We're looking among 9 crystals of space group P-6m2 for one with a density of 5.8 g/cm³, give or take 0.1 g/cm³. Each candidate is calculated with PBE in VASP, one after the other.

Here's the mean atomic mass of each candidate, known before we start.

```
candidate  mean atomic mass (u)
La2Be3P4                   47.6
KHgSb                     120.5
Al3Cu3Rh2                  59.7
InAgAu4                   168.4
AlBC                       16.6
Al4AsPO3                   29.1
Cr2AsP                     52.5
Fe2PI                      67.4
LiY6Sc                     73.2
```

We can lean on what is known for crystals of space group P-6m2. There, those with a higher mean atomic mass have mostly shown a higher density, and this guides the choice. Let's begin with La2Be3P4. Its density is 3.5 g/cm³. Too low. We go to a higher mean atomic mass and take Fe2PI, whose mean atomic mass is 67.4 u. That gives 6.4 g/cm³. Fitting a straight line through the last two results gives a mean atomic mass near 63.3 u. We pick Al3Cu3Rh2, at 59.7 u, the nearest one left, and get 6.8 g/cm³. The rule of thumb doesn't hold for Al3Cu3Rh2: the result got further from the target, so other things matter besides the mean atomic mass. Since that's too high, we look for a lower mean atomic mass. For Cr2AsP the mean atomic mass is 52.5 u, and the result is 5.8 g/cm³. Since the result is within the tolerance of the target value, this is the crystal we wanted.